To locate the share of Zn replaced by Mg that brings the bulk modulus of Zn3CdO4 (Amm2) to 98.6 GPa (tolerance 0.5 GPa), we carried out a series of MACE-MPA-0+D3(BJ) calculations with MACE 0.3.16. Calculations are available only at the following settings: 0, 33.3, 66.7 and 100 %.

We began at 33.3 %, which yields 101.8 GPa. This lies above the target. A second run at 66.7 %, needed to determine the direction of change, yields 101.0 GPa.

Since the last step was in the correct direction but insufficient, we continued to 100 %, which gives 98.8 GPa. The result is within the tolerance, so no further runs were required.